### Adjusting share of Ta replaced by Nb to obtain a given density for Ta3CN2 (Amm2)

Calculations with PBE, run in VASP, are used to locate the share of Ta replaced by Nb at which the density of Ta3CN2 (Amm2) comes to 12.54 g/cm³, with a tolerance of 0.30 g/cm³. Calculations are available at 0, 16.7, 50, 83.3 and 100 % and at no other settings.

We begin at 0 %, where the calculation yields 13.68 g/cm³.

Too high a value from the first run, made at the end of the available range, leaves only one direction open. The next run therefore uses 16.7 % and gives 12.66 g/cm³.

Here the result agrees with the target of 12.54 g/cm³ to within the tolerance, and the search closes after two runs.